## Searching crystals of space group P-3m1 for a wanted effective hole mass

The question is which of 12 crystals of space group P-3m1 reaches an effective hole mass of 3.41 mₑ within 0.07 mₑ. Each candidate gets its own LDA calculation in VASP 6.6.1.

For reference, here is the band gap of every candidate from earlier calculations.

```
candidate  band gap (eV)
Si2SeS3            0.843
LaLuSc2O6          2.977
BaCa2Sb2           1.040
YScAl2O6           4.025
LuScAl2O6          4.138
Y2InN3             0.554
Ca2MgO3            3.840
Ca5ZnO6            3.522
Mg5ZnO6            3.734
ScGa2InO6          2.284
Li2ZrN2            1.689
Cs2TiF6            5.026
```

In earlier results for crystals of space group P-3m1, the band gap and the effective hole mass mostly rise together, with a larger band gap usually meaning a larger effective hole mass. This guides my choice.

1. I start with Si2SeS3, which gives 0.47 mₑ.
2. To bring the value up I go to a larger band gap: Cs2TiF6 at 5.026 eV gives 3.44 mₑ.

So this is the one, found after two runs.